**The share of Si replaced by Ge at which Si (diamond) reaches the bulk modulus I was after**

At which share of Si replaced by Ge does the bulk modulus of Si (diamond) come to 66.8 GPa, within 1.0 GPa? I tried to answer this with PBEsol calculations in the unnamed code. Only the following settings could be computed: 0, 25, 62.5, 87.5 and 100 %.

At 87.5 %, the result is 71.0 GPa. The value is above the target. With only one point I cannot yet tell the direction, so my second run is at 62.5 %, giving 77.7 GPa. That made things worse, so the next run is at 100 %, on the opposite side. It gives 67.2 GPa. This falls within the tolerance, and I stopped there.

The following table collects each of the runs mentioned so far, from first to last.

| share replaced (%) | bulk modulus (GPa) |
|---|---|
| 87.5 | 71.0 |
| 62.5 | 77.7 |
| 100 | 67.2 |